The lattice parameter a of SiS2 (P3_221) as a function of pressure

Using PET-OMAD-S in UPET, we search for the pressure that gives SiS2 (P3_221) a lattice parameter a of 5.6877 Å, within a tolerance of 0.0100 Å. Calculations can be done at 0, 1.5, 3 and 4.5 GPa and at no other settings.

We start at 1.5 GPa and get 5.5918 Å. The current value is too low. From physics, pressure usually shortens the lattice parameters, so the search moves on to 0 GPa. The result is 5.6812 Å. That meets the target, so we stop after two runs.